This part looks for the biaxial strain in the (010) plane that gives ZnGeN2 (Pna2_1) a strain normal to the plane of 2.19 %, within 0.20 %. All runs use SevenNet-0 in SevenNet. The workflow supports runs at -2.4, -1.2, +1.2 and +2.4 % and at no other settings.

Our first run is at −1.2 % and gives 1.02 %.

With the value too low at this point, the physics helps: a crystal that is stretched in a plane usually gets thinner across it. Following that, the next setting is −2.4 %, which gave 2.14 %.

That falls within the tolerance, which finishes the search after two runs.